Band gap of Y3BePS4 (P-43m) as a function of biaxial strain in the (001) plane: locating a target value

The question addressed here is which biaxial strain in the (001) plane gives Y3BePS4 (P-43m) a band gap of 1.27 eV, to within 0.02 eV. Runs are carried out with PBE in VASP 6.6.1. The available runs are restricted to -4.5, -3, -1.5 and 0 %.

At 0 %, the starting point, the result is 1.73 eV.

Next is -1.5 %, which gives 1.60 eV. It was chosen because the first run, at an extreme of the range, gave a value above the target, so only one side of the range was left to search.

Fitting a straight line to the last two results puts the target at roughly -5.3 %. The closest setting that can be used is -4.5 %, and it gives 1.28 eV.

The result is within tolerance, which concludes the search.